# Finding the shear strain between [001] and [110] at which IrRu (P4/mmm) reaches a target maximum zone-centre phonon frequency without LO shift

The question here is at which shear strain between [001] and [110] the maximum zone-centre phonon frequency without LO shift of IrRu (P4/mmm) reaches 185.5 cm⁻¹, within 0.6 cm⁻¹. Calculations with PBEsol in VASP are used to answer it. Only the settings 0, +0.75, +1.5 and +2.25 % were available for the runs.

At 0 %, the first run yields 178.7 cm⁻¹. Because the opening run already used the outermost setting and came out too low, the search could move in one direction only. The next run used +0.75 %, with the result 180.8 cm⁻¹.

From a straight line through the last two points, about +2.43 % should reach the target. Running at the nearest setting, +2.25 %, gives 191.4 cm⁻¹. According to a linear estimate from the last two runs, the target lies near +1.42 %. The closest available setting, +1.5 %, gives 185.6 cm⁻¹. This is within the tolerance, so the search ends here.